**Screening crystals of space group P-3m1 for a wanted elastic constant C13**

We look among 9 crystals of space group P-3m1 for an elastic constant C13 of 15.26 GPa within 0.80 GPa, calculating one candidate after another with PBE+D3(BJ) in the unnamed plane-wave code. Known formation energies of the candidates, from earlier calculations:

| candidate | formation energy (eV/atom) |
|---|---|
| Sn3Se2S4 | -0.4778 |
| GeSnSe4 | -0.2426 |
| ZrSeS | -1.5066 |
| Bi3Te2O | -0.3236 |
| Bi3Te2S | -0.2324 |
| Hf3SnSe8 | -1.0463 |
| Bi3Te2Se | -0.2272 |
| Mo2Se3S | -0.7571 |
| TaWS4 | -1.0561 |

Among crystals of space group P-3m1, a higher formation energy has mostly gone with a higher elastic constant C13 in earlier results, and the choice follows this.

The first candidate is Bi3Te2O, with an elastic constant C13 of 30.50 GPa.

Above the target, so a lower formation energy is needed: Hf3SnSe8, at -1.0463 eV/atom, gives 15.75 GPa.

This is the crystal sought. The search took two runs.